**Matching a required bulk modulus within crystals that contain calcium**

The search covers 12 crystals that contain calcium, and ends when a candidate with a bulk modulus of 136 GPa, within 3 GPa, is found. Each rigid-ion Morse calculation is done in LAMMPS.

The volume per atom of each candidate, known from earlier calculations, is listed below.

| candidate | volume per atom (Å³) |
|---|---|
| BaCa2Ti3O9 (Cmmm) | 11.87 |
| CaZn3O4 (R-3m) | 10.11 |
| Ca2ZnO3 (P-3m1) | 12.05 |
| SrCaTi2O6 (P4/mmm) | 11.73 |
| SrCa4O5 (C2/m) | 14.24 |
| CaZn3O4 (Pm-3m) | 10.61 |
| Ba3SrCa2O6 (P-62m) | 17.55 |
| BaCaSn2O6 (P4/mmm) | 13.48 |
| CaZn2O3 (I4/mmm) | 10.97 |
| SrCaO2 (P4/nmm) | 15.32 |
| CaSnO3 (R-3) | 13.37 |
| CaLi2SiO4 (P3_121) | 11.12 |

In earlier results for crystals that contain calcium, those with a larger volume per atom have mostly had a lower bulk modulus. This trend, which holds for crystals that contain calcium, is used to guide the choice. The search starts with SrCaTi2O6, which gives 173 GPa. Too high, so SrCa4O5 is chosen next for its larger volume per atom of 14.24 Å³. Its result is 108 GPa. Drawing a straight line through the two latest results gives a volume per atom of about 13.16 Å³. CaSnO3, with 13.37 Å³, is the nearest of those remaining and gives 137 GPa. This is the crystal being sought, so the search ends here.